The question addressed is which of 8 crystals of space group P6_3mc has a band gap of 2.211 eV, within 0.040 eV. The band gap is calculated one candidate at a time with revPBE in GPAW 26.7.0. Below, the candidates are listed together with their volume per atom, known from earlier calculations.

\begin{tabular}{lr}
\hline
candidate & volume per atom (Å³) \\
\hline
ScAuC & 15.727 \\
Ga3As2P & 23.497 \\
ScAuGe & 19.403 \\
ScAlAu & 19.010 \\
SiC & 10.666 \\
NaSnN & 18.408 \\
HfC & 16.108 \\
ScGaAu & 19.113 \\
\hline
\end{tabular}

In choosing candidates, use is made of earlier results for crystals of space group P6_3mc, in which a smaller band gap was mostly found where the volume per atom was larger.

A first calculation was made for ScAlAu, giving 0.000 eV.

Since the result was too low, SiC was chosen next for its smaller volume per atom of 10.666 Å³. A value of 2.224 eV was obtained.

Since this crystal meets the target, it is taken as the result of the search, which required two runs.